**Finding the biaxial strain in the (001) plane that gives Mo4SeS7 (Pm) the wanted minimum direct gap**

This search concerns Mo4SeS7 (Pm). We want the biaxial strain in the (001) plane at which its minimum direct gap is 1.791 eV, within 0.020 eV. All runs use HSE06@PBE in GPAW. The crystal structures were relaxed beforehand with another method, PBE+D3(BJ). You can run the calculation at -4.5, -3, -1.5 and 0 %, but at no other setting.

First we calculate at -1.5 %. This gives 1.691 eV. The value is too low. We do not yet know the direction. A second run at -3 % gives 1.581 eV.

From the last two runs, a straight line points to about -0.1 %. We use 0 %, the nearest available setting. The result is 1.791 eV. We are close enough to 1.791 eV now, so we stop. In total we made three runs.